The question here is which of 12 crystals of space group I4/mmm that contain oxygen reaches a maximum zone-centre phonon frequency without LO shift of 630 cm⁻¹, within 20 cm⁻¹. Candidates are calculated one after the other with PBEsol, using Quantum ESPRESSO 7.5. The table below lists the volume per atom of each candidate, taken from earlier calculations.

```
candidate	volume per atom (Å³)
Ca2ZrO4	14.20
Ti2N2O	13.93
Ca4Bi2O	25.72
Mg2ZnO3	9.49
Li3AsO4	8.33
Sr4As2O	26.71
ZrPb2O4	15.49
Ca4Sb2O	24.79
TiPb2O4	13.81
Ba2GeO4	14.75
Sr2HfO4	14.91
Ba2HfO4	16.35
```

Within crystals of space group I4/mmm that contain oxygen, previous results show an opposite trend between the two properties: as the volume per atom increases, the maximum zone-centre phonon frequency without LO shift mostly decreases. The next candidate is chosen with this in mind.

For the first candidate, Ti2N2O, the calculation gives 772 cm⁻¹. The last result is too high, so a crystal with a larger volume per atom is next: Ba2HfO4, whose volume per atom is 16.35 Å³. It gives 543 cm⁻¹. By a linear estimate from the last two results, the target corresponds to a volume per atom near 15.43 Å³. The closest remaining candidate is ZrPb2O4 (15.49 Å³), which yields 545 cm⁻¹. The last result is too low, so a crystal with a smaller volume per atom is next: Ca2ZrO4, whose volume per atom is 14.20 Å³. It gives 645 cm⁻¹. The result for Ca2ZrO4, 645 cm⁻¹, is within the tolerance, so the search ends here after four runs.